Finding the pressure that gives AlCuPt (I4mm) the wanted Fermi velocity

Goal: find the pressure that brings the Fermi velocity of AlCuPt (I4mm) to 8.24 ×10⁵ m/s within 0.01 ×10⁵ m/s, using PBEsol calculations in VASP. Runs are available only at 0, 3, 6 and 9 GPa.

A first calculation at 0 GPa yields 8.40 ×10⁵ m/s.

The first run was at the end of the setting range, and its value was too high. With only one direction left, I moved to 6 GPa, which gave 8.24 ×10⁵ m/s.

That is within tolerance, so I stopped there.